The target is a density of 3.801 g/cm³ for ZnSiB2C (Pmn2_1), to within 0.020 g/cm³. Runs with LDA in SIESTA at different values of the pressure are used to locate it. The available settings for this search are 0, 3, 4.5 and 6 GPa, so the answer has to be taken from these alone.

We begin at 0 GPa, which yields 3.508 g/cm³. With the value too low, the choice of the next setting follows from the fact that pressure raises the density. Accordingly, 3 GPa is tried next, and it yields 3.699 g/cm³. Based on a linear estimate through the last two runs, the target should lie at about 4.6 GPa. At 4.5 GPa, the nearest available setting, the result is 3.805 g/cm³. The result is close enough to the target of 3.801 g/cm³, and the search stops after three runs.